At which biaxial strain in the (001) plane does the in-plane stress of NbMoO5 (Amm2) come to 10.18 GPa, within 1.00 GPa? I settle this with PBEsol calculations in the unnamed plane-wave code. I can run the calculations only at the following settings: -2.4, -1.2, +1.2 and +2.4 %.

I start at -1.2 %. The result is -4.62 GPa.

So far the value is too low. It is known that more stretching needs more tensile stress. I therefore choose +1.2 % as the next setting and obtain 5.20 GPa.

A straight line through the last two runs reaches the target at about +2.4 %. The nearest available setting is +2.4 %, which gives 10.00 GPa.

This is close enough to 10.18 GPa, so no further run is needed.